The pressure at which the minimum direct gap of Ba2Na2H3F3 (P-4m2) reaches 5.41 eV within 0.01 eV is sought. It is determined by mBJ calculations with VASP 6.6.1. All structures had been relaxed with PBEsol before the values were calculated. Runs are restricted to 0, 3, 6 and 12 GPa, and no other settings can be used.

The first run, at 3 GPa, gives 5.33 eV. This is too low, and the direction is not yet known, so a second run is made at 12 GPa. It gives 5.49 eV.

The linear estimate based on the last two runs is 7.5 GPa. Taking the nearest available setting, 6 GPa, yields 5.41 eV. The target of 5.41 eV is thus met within the tolerance, and the search is concluded after three runs.